## Tuning the band gap of GaN (P4_2/mnm) by share of Ga replaced by Al

The aim of this series is to determine at which share of Ga replaced by Al the band gap of GaN (P4_2/mnm) reaches 3.82 eV, within 0.10 eV. Calculations with r2SCAN in the unnamed code are used to answer this. Only the settings 0, 25, 50, 75 and 100 % are open to calculation in the present work.

The initial run was made at 0 % and produced 2.34 eV. The starting setting was the most extreme one available. Its value fell short of the target. Settings on the far side do not exist, so the search moved the other way. With 50 %, the value is 3.39 eV.

On a straight-line estimate through the last two results, the target lies at about 70 %. The next run was therefore made at 75 %, the nearest possible setting, and gave 3.76 eV. This lies within the tolerance of the target, and the search is concluded after three runs.